## Selecting a crystal by band gap from among crystals that contain aluminium

The aim is to find, among 13 crystals that contain aluminium, one with a band gap of 1.02 eV within 0.10 eV. Candidates are calculated one by one using PBE in Quantum ESPRESSO. The crystal structures were relaxed beforehand with PBEsol.

The mean atomic mass of each candidate is already known and is listed below.

```
candidate  structure  mean atomic mass (u)
YAl3In2N6         Cm                    40
Ti4AlCdC2      P-6m2                    44
Al7Pt           Pmmm                    48
Al5Rh4Ru        P4/m                    65
Al2Cu         I4/mcm                    39
ScAl2GaN4       P4mm                    28
YAl2N3        Cmc2_1                    31
Al3SbAs2        Imm2                    59
LuAlO3        I4/mcm                    50
GaAlN2        Pmn2_1                    31
TiAlCoIr        Pmmm                    82
LuScAl2O6      I-42m                    37
Al2GaN3        P-3m1                    28
```

Among crystals that contain aluminium, a higher mean atomic mass has mostly gone with a smaller band gap in earlier results. The search uses this to decide which candidate to try.

1. First, LuScAl2O6 is calculated, giving 3.14 eV.
2. The result lies above the target. We therefore move to a higher mean atomic mass and try Al5Rh4Ru (65 u), which gives 0.00 eV.
3. A straight line through the last two results puts the target at a mean atomic mass of about 56 u. Of the remaining candidates, Al3SbAs2 comes closest (59 u), and it gives 1.07 eV.

With this result inside the tolerance, the crystal sought has been found.